**Looking for the right electron affinity among sheets that contain lead**

Among 12 sheets that contain lead, we calculate the electron affinity of one candidate at a time with rev-vdW-DF2 in Quantum ESPRESSO, looking for one within 0.060 eV of 4.531 eV.

We can start from earlier results, which give the following values of mean nearest-neighbour distance for the candidates.

```json
[
  {"candidate": "PbBi2Te4", "form": "parallel, Te over a deeper Te", "mean nearest-neighbour distance (Å)": 3.146},
  {"candidate": "PbSe", "form": "4 layers", "mean nearest-neighbour distance (Å)": 2.834},
  {"candidate": "Pb2TeSe", "form": "single layer", "mean nearest-neighbour distance (Å)": 2.954},
  {"candidate": "SnPbBr4", "form": "single layer", "mean nearest-neighbour distance (Å)": 3.020},
  {"candidate": "PbCl2", "form": "parallel, Cl over Cl", "mean nearest-neighbour distance (Å)": 2.924},
  {"candidate": "PbBrF", "form": "single layer", "mean nearest-neighbour distance (Å)": 2.754},
  {"candidate": "HgPbTe2", "form": "single layer", "mean nearest-neighbour distance (Å)": 2.913},
  {"candidate": "PbPTe3", "form": "2 layers", "mean nearest-neighbour distance (Å)": 2.611},
  {"candidate": "PbBr2", "form": "3 layers", "mean nearest-neighbour distance (Å)": 3.058},
  {"candidate": "BaSn2PbF8", "form": "single layer", "mean nearest-neighbour distance (Å)": 2.233},
  {"candidate": "GePbS3", "form": "single layer", "mean nearest-neighbour distance (Å)": 2.330},
  {"candidate": "AgPb4ClO4", "form": "2 layers", "mean nearest-neighbour distance (Å)": 2.303}
]
```

The choice is guided by a pattern seen earlier in sheets that contain lead. Those whose mean nearest-neighbour distance is larger mostly have a larger electron affinity. GePbS3 goes first, and its electron affinity comes out at 3.890 eV. That is too low, so the next pick has a larger mean nearest-neighbour distance: PbPTe3, at 2.611 Å. It gives 4.353 eV. The linear estimate from the last two results is a mean nearest-neighbour distance of about 2.719 Å. That makes PbBrF, with 2.754 Å, the nearest remaining match, and it gives 4.342 eV. So PbBrF went the wrong way. The rule of thumb does not always hold, and the mean nearest-neighbour distance is only part of the picture. Since the value falls short, we look for a larger mean nearest-neighbour distance and choose PbSe, with 2.834 Å. Its result is 3.732 eV. The result for PbSe moved away from the target, against the rule of thumb, so the mean nearest-neighbour distance is not all that counts. The search goes on. Since the value falls short, we look for a larger mean nearest-neighbour distance and choose PbBi2Te4, with 3.146 Å. Its result is 4.609 eV. Drawing a straight line through the last two points suggests a mean nearest-neighbour distance of roughly 3.118 Å. The nearest remaining candidate is PbBr2 (3.058 Å), which gives 4.515 eV. With this result, the search is over: this is the crystal we wanted, found after six runs.